The question here is at which share of S replaced by As the lattice parameter b of Cs2S3 (Cmc2_1) reaches 11.054 Å, within 0.010 Å. We answer it with PBEsol calculations in GPAW. Runs can be done at 0, 5.56, 8.33 and 16.67 %, but not at any setting in between or beyond.

A first calculation at 8.33 % yields 11.085 Å.

The value is above the target, but one run alone cannot tell us which way to move. A second run at 5.56 % gives 11.059 Å.

This result is close enough, so no further runs are needed.